For AlIn5P6 (Pmm2), the share of P replaced by As giving a Debye temperature of 286.4 K within 4.0 K is located with PBEsol calculations in VASP 6.6.1. Computations were restricted to 0, 33.3, 66.7, 83.3 and 100 %.

The calculation at 66.7 % comes first and gives 273.2 K. This is too low, and one run does not show which way to go, so a second run is made at 33.3 %. It gives 294.6 K. The target of 286.4 K falls between the results for 33.3 % and 66.7 %, two adjacent settings, and no available setting reaches it within tolerance. The closest run is 33.3 %, giving 294.6 K. Straight-line interpolation puts the target at roughly 46 %.